The aim of this part is to find the pressure at which the band gap of Ta2O5 (C2/c) reaches 3.071 eV, to within 0.006 eV, using vdW-DF-cx calculations in SIESTA. Only the settings 0, 2, 4 and 6 GPa were available for the runs.

A first run was made at 6 GPa and gave 3.192 eV. Run one used an end setting and came out too high. That leaves settings on one side only. Next is 2 GPa, which gives 3.117 eV. The last two runs give a straight line that meets the target at roughly −0.5 GPa, and the run at the closest available setting, 0 GPa, gives 3.075 eV. This meets the target of 3.071 eV within the tolerance, which brought the search to an end.